Here we search 12 films that contain selenium for a surface energy of 0.951 J/m², allowing 0.010 J/m². The calculations use Stillinger-Weber in LAMMPS and treat one candidate at a time.

For reference, we list the mean nearest-neighbour distance of each candidate. These values come from earlier calculations.

| candidate | crystal structure | film | mean nearest-neighbour distance (Å) |
|---|---|---|---|
| ZnHgTeSe(11-20) | P3m1 | 10.8 Å | 2.5503 |
| Zn3Hg2Se5(100) | Imm2 | 8.2 Å | 2.4939 |
| Cd2SeS(100) | Pmn2_1 | 8.6 Å | 2.5504 |
| Cd4HgSe4S(11-20) | R3m | 8.6 Å | 2.5915 |
| ZnCdSe2(010) | Pmc2_1 | 21.6 Å | 2.4987 |
| Zn4CdSe4S(100) | Imm2 | 8.0 Å | 2.4345 |
| Zn2CdHg3Se3S3(10-10) | P31m | 6.2 Å | 2.4549 |
| Zn3CdHg2Se6(010) | Cm | 19.0 Å | 2.4965 |
| Zn5Te3Se2(11-20) | R3m | 8.5 Å | 2.5438 |
| ZnCd3Te2Se2(010) | Cm | 11.1 Å | 2.5996 |
| ZnSe(110) | zinc blende | 6.0 Å | 2.4552 |
| Cd2Hg2Te3Se(11-20) | R3m | 11.6 Å | 2.7313 |

For films that contain selenium, earlier results suggest a simple trend: the mean nearest-neighbour distance and the surface energy tend to move in opposite directions, so a larger mean nearest-neighbour distance mostly means a lower surface energy. We let this trend guide the search.

We start the search with ZnCdSe2(010) and obtain 0.715 J/m². That lies below the target, so we look for a smaller mean nearest-neighbour distance. The choice is Zn4CdSe4S(100), whose mean nearest-neighbour distance is 2.4345 Å, and the result is 0.942 J/m². The result lies within the tolerance, which makes this the crystal sought. No further candidates need to be checked.